Finding the strain along [0001] under uniaxial stress that gives AlBN2 (R3m) a chosen transverse strain

Using PBEsol in Quantum ESPRESSO, we search for the strain along [0001] under uniaxial stress at which the transverse strain of AlBN2 (R3m) comes to -0.078 %, allowing a deviation of 0.020 %. Our calculations admit no settings other than -1, -0.5, +0.5 and +1 %.

The search opens with a run at +1 %. It yields -0.159 %.

So far the value is too low. Given that a crystal that is stretched in one direction usually shrinks across it, the search turns to +0.5 %, where the calculation yields -0.081 %.

This lies within the tolerance, and the search ends after two runs.